# The strain along [111] under uniaxial stress at which Be2C (antifluorite) reaches a set phonon-limited electron mobility at 300 K along the stress

The target is a phonon-limited electron mobility at 300 K along the stress of 2177.78 cm²/(V s) for Be2C (antifluorite), with a tolerance of 8.00 cm²/(V s). The setting varied is the strain along [111] under uniaxial stress. Each run uses PBEsol in Quantum ESPRESSO. For the mobility, the bands were fitted to HSE06 in VASP, and the electron–phonon couplings come from a GGA in Quantum ESPRESSO. Calculations are available only at -0.8, 0, +0.8 and +1.6 %.

Run 1 is at 0 % and gives 2195.49 cm²/(V s). The result is too high. A single run cannot show the direction. The next run is at +0.8 %, and it gives 2175.28 cm²/(V s). This value is close enough to the target. The search is complete.